Target density in crystals of space group Amm2

Which of 8 crystals of space group Amm2 has a density within 0.300 g/cm³ of 9.470 g/cm³? Candidates are calculated one by one with r2SCAN in VASP 6.6.1.

The candidates and their known mean atomic mass are as follows.

```
candidate      mean atomic mass (u)
NiCu2Sn                        76.1
Zn3CdO4                        46.6
V2Mo2Si5Ge3                    54.3
Al2GaInP4                      45.3
KScZr2O6                       36.2
Na3Ta2NbB2O12                  36.9
TaW2MoC4                       86.6
Lu3InPt3Sn2                   162.5
```

For crystals of space group Amm2, earlier results link a higher mean atomic mass with a higher density in most cases. Candidates are picked on that basis. The search starts with V2Mo2Si5Ge3, which gives 6.604 g/cm³. Since the value is below the target, a crystal with a higher mean atomic mass is chosen next. This is NiCu2Sn (76.1 u), which gives 9.378 g/cm³. This crystal is the one that was looked for, and the search ends here.